Search over biaxial strain in the (0001) plane for a target mean nearest-neighbour distance of Ti8C5 (R-3m)

Calculations with PBE in VASP 6.6.1 were used to find at which biaxial strain in the (0001) plane the mean nearest-neighbour distance of Ti8C5 (R-3m) came to 2.109 Å, within 0.001 Å. The settings open to the runs were limited to -2.25, -1.5, -0.75 and 0 %.

At 0 %, the first result was 2.116 Å. At this point the result was too high. It is known that stretching a crystal usually moves its atoms apart, so the search moved to −0.75 %. This gave 2.109 Å. That value was close enough to 2.109 Å, and the search stopped there, having taken two runs.